**Data on WS2 (R3m): biaxial strain in the (10-10) plane and the resulting strain normal to the plane**

This section records a search for the biaxial strain in the (10-10) plane that brings the strain normal to the plane of WS2 (R3m) to −0.32 %, with a tolerance of 0.06 %. All runs use optB88-vdW in CP2K 2026.2. Calculations are available only at the following settings: -2, -1, +1 and +2 %.

At −1 %, the first run yields 0.31 %.

It is known that a crystal that is stretched in a plane usually gets thinner across it. With the current value too high, the next run therefore uses +1 % and returns −0.30 %.

As this falls within the tolerance, the search is complete.